Which of 11 crystals that contain sulfur has a band gap of 0.493 eV, within 0.100 eV? To find out, we calculate the band gap of one candidate after another with PBEsol+SOC in VASP 6.6.1. The geometries were taken from an earlier relaxation with PBE. To guide the choice, the table below gives the known mean atomic mass of every candidate.

```
candidate,structure,mean atomic mass (u)
SnS2,I-42d,61
GeSnS2,P4/mmm,64
Zn2SeS,P3m1,60
HgPb2TeS2,I4mm,134
Hg2SeS,P3m1,128
SiS2,I-42d,31
Pb2SeS,P3m1,131
GeS2,I-42d,46
Mg2SeS,P3m1,40
Cd2SeS,P3m1,84
ZnPb2TeS2,I4mm,112
```

Since earlier results for crystals that contain sulfur show that a higher mean atomic mass mostly goes with a smaller band gap, the mean atomic mass serves as a guide in this search. Starting with Zn2SeS, we obtain a band gap of 1.173 eV. Since the value is too high, the next candidate is Cd2SeS, with a higher mean atomic mass of 84 u. Its result is 0.469 eV. This is the crystal that was looked for, so the search ends here.